Using PBEsol in the unnamed code, the strain along [100] under uniaxial stress was adjusted from run to run to bring the uniaxial stress of IrO2 (rutile) to 1.398 GPa, within 0.200 GPa. The available settings are limited to -2, -1, +1 and +2 %.

The first run, at −2 %, gives −1.874 GPa. The value so far is too low. Since more stretching needs more tensile stress, the next run used −1 %, which gave −0.953 GPa. Drawing a straight line through the last two results puts the target near +1.6 %. At +2 %, the nearest setting available, the value is 2.051 GPa. From a linear estimate the target should lie at roughly +1.3 %. The run is made at +1 %, the closest available setting, and returns 1.004 GPa. Neither +1 % nor +2 % gives a result within the tolerance, although 1.398 GPa lies between them. Of the two, +1 % is nearer, with 1.004 GPa. A linear estimate between the two results puts the target at about +1.4 %.

The following table sets out each of these runs in turn, from first to last.

\begin{tabular}{lr}
\hline
strain (\%) & uniaxial stress (GPa) \\
\hline
-2 & -1.874 \\
-1 & -0.953 \\
2 & 2.051 \\
1 & 1.004 \\
\hline
\end{tabular}